Which of 12 crystals that contain sulfur has a bulk modulus of 90.8 GPa, within 1.0 GPa? To find out, the bulk modulus is calculated with Stillinger-Weber in LAMMPS, one candidate at a time.

Earlier calculations already provide the volume per atom of each candidate, listed in the table below.

| candidate | structure | volume per atom (Å³) |
|---|---|---|
| ZnCd2HgS4 | Pc | 23.56 |
| ZnCd6S7 | I-4m2 | 24.02 |
| Zn8TeSe3S4 | P3m1 | 22.21 |
| Hg6Se5S | R3 | 27.61 |
| Hg4SeS3 | P3m1 | 25.83 |
| Zn3TeS2 | Cmc2_1 | 22.74 |
| Cd2Hg2SeS3 | Pmm2 | 25.68 |
| Cd5Te2Se2S | R3m | 29.46 |
| Hg4TeSeS2 | P1 | 27.81 |
| Cd2TeS | Pmn2_1 | 29.09 |
| ZnCdHg2S4 | Cm | 23.62 |
| Cd4TeSe2S | P3m1 | 28.38 |

Among crystals that contain sulfur, the volume per atom and the bulk modulus tend to move in opposite directions in earlier results, so a larger volume per atom points to a lower bulk modulus. This helps decide where to look.

First in line is ZnCd2HgS4, with a calculated bulk modulus of 65.8 GPa.

The value lies below the target. A smaller volume per atom is needed, and Zn8TeSe3S4, with 22.21 Å³, gives 90.9 GPa.

This is within the tolerance of the target value, so this crystal is the answer.